## Identifying a crystal with a specified ionisation energy among films with (0001) faces

We sought the crystal among 12 films with (0001) faces whose ionisation energy is 7.00 eV, within 0.20 eV. The ionisation energy was calculated for one candidate at a time with r2SCAN in VASP. Before these calculations, the structures were relaxed with PBEsol, which is a different method.

The following table reports, for each candidate, the band gap obtained in earlier calculations.

```
candidate         crystal structure                     film  band gap (eV)
Ge15Sb2N18(0001)                  –   8 Å, Sb at the surface          0.868
Al3InO6(0001)                     –   9 Å, In at the surface          2.518
Na3P(0001)                 P6_3/mmc                   17.5 Å          0.924
SiO2(0001)                   P3_121                    9.1 Å          4.325
Ba9Al2GaN9(0001)                  –   8 Å, Al at the surface          0.906
Bi2O3(0001)                    R-3c                    9.2 Å          2.366
Sn(0001)                   P6_3/mmc         11.4 Å, H-capped          0.176
Al5InO9(0001)                     –  13 Å, In at the surface          2.463
SnO2(0001)                   P3_121                    8.3 Å          2.239
Al2S3(0001)                    R-3c                   10.9 Å          1.763
GeO2(0001)                   P3_221                    5.7 Å          2.602
CaMg2Bi2(0001)                P-3m1                    7.6 Å          1.251
```

The search is guided by a trend seen in earlier results for films with (0001) faces. In these, a larger band gap is mostly accompanied by a higher ionisation energy.

SiO2(0001) was calculated first and gave an ionisation energy of 8.73 eV. To lower the result, the next candidate needed a smaller band gap. GeO2(0001), with 2.602 eV, gave 8.52 eV. With the result above the target, we turned to CaMg2Bi2(0001), whose band gap of 1.251 eV is smaller. It yielded 4.01 eV. A linear estimate based on the last two results points to a band gap of about 2.147 eV. The next candidate was therefore SnO2(0001), at 2.239 eV, which gave 7.71 eV. A linear estimate from the last two results places the target near a band gap of 2.049 eV. The closest remaining candidate is Al2S3(0001) (1.763 eV), which gave 7.34 eV. The search ended without a match. Given the results so far and the rule that guided the search, the wanted crystal should have a band gap between 1.251 eV and 1.763 eV. None of the untried candidates falls within this interval. The closest result was that of Al2S3(0001), at 7.34 eV.